### Tuning the minimum direct gap of Rb2S (antifluorite) by pressure

We search for the pressure that brings the minimum direct gap of Rb2S (antifluorite) to 2.59 eV within 0.04 eV, using PBE in Quantum ESPRESSO. Runs are available at 0, 1.5, 3 and 6 GPa and at no other setting.

The search begins at 6 GPa, which gives 3.19 eV.
With the first run at an end setting already too high, the search continues in the one direction left open. It tries 1.5 GPa and obtains 2.61 eV.
The result lies within the tolerance, which ends the search after two runs.